A search over the share of Zn replaced by Cd for a target lattice parameter c of Mg3ZnO4 (R-3m)

The target is a lattice parameter c of 30.519 Å for Mg3ZnO4 (R-3m), with a tolerance of 0.090 Å. The setting to be varied is the share of Zn replaced by Cd. All runs use PBE in VASP. Calculations are available only at the following settings: 0, 33.3, 66.7 and 100 %.

The first setting is 33.3 %. It gives 29.947 Å.
The result lies too low. A single run cannot tell us the direction. A second run at 66.7 % gives 30.365 Å.
The step was in the right direction but too small. The next setting is 100 %. There the value is 30.794 Å.
Neither 66.7 % nor 100 % gives a result within the tolerance, although the target of 30.519 Å lies between them. No other setting lies in between. The closest result is 30.365 Å, from 66.7 %. A straight line between the two points meets the target near 79 %.

The following table summarises the runs. The order is that in which they were carried out.

```
share replaced (%),c (Å)
33.3,29.947
66.7,30.365
100,30.794
```